Determination of the biaxial strain in the (001) plane that yields a target maximum zone-centre phonon frequency without LO shift in PtSb2 (Pa-3)

For PtSb2 (Pa-3), the biaxial strain in the (001) plane is sought that yields a maximum zone-centre phonon frequency without LO shift of 207 cm⁻¹, with a tolerance of 1 cm⁻¹. Answers are obtained from r2SCAN calculations carried out with the unnamed code. In the present work, only the settings -2.25, -1.5, -0.75 and 0 % were accessible to calculation.

A first calculation is made at −0.75 %, giving 204 cm⁻¹. The value lies below the target. To establish the direction of change, a second run at −1.5 % is made, giving 207 cm⁻¹. With this result inside the tolerance, the search is complete after two runs in total.